Target: volume per atom of GaS (R-3m) equal to 20.634 Å³, tolerance 0.020 Å³. Variable: strain along [1-100] under uniaxial stress. Method: LDA. Program: SIESTA 5.4.2. Runs are available only at the following settings: -3, -2, -1 and 0 %.

At 0 %, the calculated value is 20.866 Å³.

Because stretching a crystal usually gives it more volume, and the value obtained so far is too high, the search moves to -2 %. This run gives 20.642 Å³. The tolerance is met. No further runs are made.